We looked for an elastic constant C13 of 47.87 GPa, within 5.00 GPa, among 10 crystals that contain nickel. One candidate at a time was calculated with HSE06 in the unnamed plane-wave code. The volume per atom of each candidate is known from earlier calculations and is listed below.

```
candidate          volume per atom (Å³)
CrNi4 (I4/m)                       10.4
SrTiNiAs2 (I-4m2)                  20.2
NbNi2Rh (P4/mmm)                   12.8
SrTaNiAs2 (I-4m2)                  20.7
SrNiF6 (R-3m)                      12.4
Ta2Ni (I4/mcm)                     15.4
InNi2Au (P4/mmm)                   14.4
InNi3 (I4/mmm)                     12.6
In2Ni (P4/mmm)                     19.5
Al4Ni3Ru (P4/mmm)                  12.1
```

In earlier results for crystals that contain nickel, crystals whose volume per atom is larger mostly have a lower elastic constant C13. We rely on this trend when selecting candidates.

The first candidate was Ta2Ni, with an elastic constant C13 of 136.21 GPa. The last result exceeded the target. We therefore moved to a larger volume per atom and calculated SrTaNiAs2 (20.7 Å³), obtaining 51.57 GPa. It is therefore the crystal that was looked for. The search required two runs.